This memo describes a search for the pressure at which HgTe (rock salt) has a density of 10.137 g/cm³, within 0.030 g/cm³. Each run is a calculation with r2SCAN in GPAW. Calculations can be run only at the following settings: 0, 1, 2, 3 and 4 GPa.

The search begins at 0 GPa. The result is 9.632 g/cm³. So far the result is too low. It is known that pressure raises the density, and this points to 2 GPa as the next setting. That run gives 9.969 g/cm³. Drawing a straight line through the last two results gives about 3.0 GPa for the target. The closest setting that can be run is 3 GPa. It gives 10.121 g/cm³. The value falls within the tolerance of the target, which completes the search in three runs.